Target: a lattice parameter c of 4.1636 Å for BaSrZr2O6 (P4/mmm), within 0.0020 Å, reached by adjusting the pressure. Each run is an r2SCAN calculation in VASP. The available settings are limited to 0, 1.5, 3, 4.5 and 6 GPa.

At 0 GPa, the first result is 4.1769 Å. The value so far is too high. Since pressure usually shortens the lattice parameters, 3 GPa was run next. It gave 4.1525 Å. A straight line through the two latest results meets the target at about 1.6 GPa. The setting 1.5 GPa is taken as nearest and gives 4.1645 Å. The target is reached within the tolerance, and the search is stopped.

A summary of every run is given below, in the order of execution.

| pressure (GPa) | c (Å) |
|---|---|
| 0 | 4.1769 |
| 3 | 4.1525 |
| 1.5 | 4.1645 |